We look for the crystal among 13 crystals that contain antimony whose minimum direct gap is 0.23 eV, within 0.03 eV, and calculate the minimum direct gap of one candidate at a time with LDA (VWN) in FLEUR. The structures we use had previously been relaxed with a different method, rev-vdW-DF2. Each candidate's mean atomic mass is known in advance, as the following table shows.

<table>
<tr><th>candidate</th><th>structure</th><th>mean atomic mass (u)</th></tr>
<tr><td>GeSb2Te3Se</td><td>R3m</td><td>111.1</td></tr>
<tr><td>GeSb2Te3S</td><td>R3m</td><td>104.4</td></tr>
<tr><td>SbTeCl</td><td>P6_3mc</td><td>94.9</td></tr>
<tr><td>GeSb2Te4</td><td>R-3m</td><td>118.1</td></tr>
<tr><td>GeBiSb3S7</td><td>P3m1</td><td>72.6</td></tr>
<tr><td>GeSb2Te2S2</td><td>R3m</td><td>90.8</td></tr>
<tr><td>Sc3GeSbSe7</td><td>P3m1</td><td>73.5</td></tr>
<tr><td>GeBi2Sb2Te7</td><td>P3m1</td><td>135.6</td></tr>
<tr><td>GeBiSb3Te7</td><td>P3m1</td><td>128.3</td></tr>
<tr><td>ScGe2SbSe5</td><td>P3m1</td><td>78.5</td></tr>
<tr><td>GeSb2Se4</td><td>R3m</td><td>90.3</td></tr>
<tr><td>Ge2BiSbS5</td><td>P3m1</td><td>70.7</td></tr>
<tr><td>GaGe2SbS5</td><td>P3m1</td><td>55.2</td></tr>
</table>

The choice follows a trend from earlier results for crystals that contain antimony: those with a higher mean atomic mass mostly have a smaller minimum direct gap.

1. The first candidate is GeSb2Se4, and its minimum direct gap is 0.30 eV.
2. Since the value is too high, the search moves to SbTeCl, whose mean atomic mass is higher at 94.9 u. Its result is 0.81 eV.
3. Against expectation, SbTeCl lands further from the target. The mean atomic mass alone does not govern the result, so we keep searching. Since the value is too high, the search moves to GeBiSb3Te7, whose mean atomic mass is higher at 128.3 u. Its result is 0.15 eV.
4. From the last two results, a linear estimate places the target at a mean atomic mass of about 124.3 u. We choose GeSb2Te4, whose mean atomic mass of 118.1 u is nearest, and obtain 0.23 eV.

This meets the target of 0.23 eV, so this crystal is the one sought.